This section looks for a minimum optical phonon frequency of 21 cm⁻¹, to within 2 cm⁻¹, among 12 crystals that contain germanium. The minimum optical phonon frequency of each candidate is computed separately with GFN1-xTB in tblite. The bulk modulus of each candidate, known from earlier calculations, is listed below.

| candidate | structure | bulk modulus (GPa) |
|---|---|---|
| Si3Ge3SnC | R3m | 90.77 |
| Si3Ge3Sn2 | P3m1 | 65.56 |
| Si3Ge5 | P-43m | 74.13 |
| Ge4Sn | R3m | 66.08 |
| GeSnC14 | Amm2 | 373.63 |
| Ge5C7 | P3m1 | 85.73 |
| SiGe2Sn3 | Cm | 66.15 |
| Si4Ge7Sn | P3m1 | 69.59 |
| Si2Ge3Sn | Cc | 75.17 |
| Si2GeSn5 | Cm | 59.23 |
| Ge5Sn7 | P3m1 | 56.87 |
| Si3Ge6Sn5 | R3m | 62.89 |

Since earlier results for crystals that contain germanium mostly pair a higher bulk modulus with a higher minimum optical phonon frequency, the candidates are chosen accordingly.

The first candidate is Si4Ge7Sn, with a minimum optical phonon frequency of 27 cm⁻¹. The value is too high, so we turn to Si2GeSn5, whose bulk modulus is lower at 59.23 GPa. Its result is 18 cm⁻¹. Below the target, the search moves to a higher bulk modulus and takes Si3Ge3Sn2 (65.56 GPa). This gives 29 cm⁻¹. Being above the target, this calls for a lower bulk modulus. Si3Ge6Sn5, at 62.89 GPa, gives 20 cm⁻¹. This result lies within the tolerance, so this crystal is the one looked for.